Task for Si4Ge2Sn3C5 (Cm): tune the pressure until the lattice parameter c hits 10.034 Å, within 0.006 Å. All runs use PET-OMat-S in UPET 0.3.1. The setup allows runs at 0, 1.5, 3 and 4.5 GPa and at no other settings.

At 0 GPa the calculation returns 10.149 Å. The value so far is too high. Since pressure usually shortens the lattice parameters, the next run moves to 1.5 GPa, which gives 10.103 Å. The value moves toward the target but does not reach it, so we go further to 3 GPa: 10.063 Å. Drawing a straight line through the last two points puts the target near 4.1 GPa. At 4.5 GPa, the nearest option, we obtain 10.031 Å. This is within the tolerance, so the search stops here.